Share of O replaced by F as a control parameter for the lattice parameter c of WO3 (Cmcm)

The aim here is to find the share of O replaced by F at which the lattice parameter c of WO3 (Cmcm) equals 7.7468 Å to within 0.0200 Å. The calculations use PBE as implemented in VASP. Calculations are available only at 0, 4.17, 8.33 and 16.67 %.

The first run, at 16.67 %, gives 7.9178 Å.

A value that is too high at the extreme setting of the range leaves only one direction open. The search continued with 4.17 % and obtained 7.7402 Å.

The value falls within the tolerance, which ends the search after two runs.